Our task is to find the strain along [001] under uniaxial stress at which MnFeNiPt (Pmmm) has a uniaxial stress of -6.19 GPa, within 0.60 GPa. We shall do this by running PBEsol calculations in VASP. Each calculation has to use one of the settings listed here: -3, -1.5, +1.5 and +3 %.

A first run at +3 % returns 6.34 GPa. With the value currently too high, we can use the fact that more stretching needs more tensile stress. This points us to -1.5 %, which gives -2.99 GPa. A linear estimate from the last two runs points to about -3.0 %. The nearest setting we can use is -3 %, and it gives -5.79 GPa. The result is close enough to the target value of -6.19 GPa, so no further runs are needed.